At which share of V replaced by W does V (bcc) have a volume per atom of 15.103 Å³, within 0.100 Å³? Calculations with PET-OMAD-S in UPET provide the answer. Runs exist for 0, 25, 50, 75 and 100 % and for no other settings, so the question has to be answered on this grid.

We start at 25 % and obtain 13.615 Å³. This value lies below the target. One run alone does not tell us in which direction to go, so we try 75 % next and obtain 15.040 Å³. Since this lies within the tolerance, no further runs are needed. In total the search took two runs.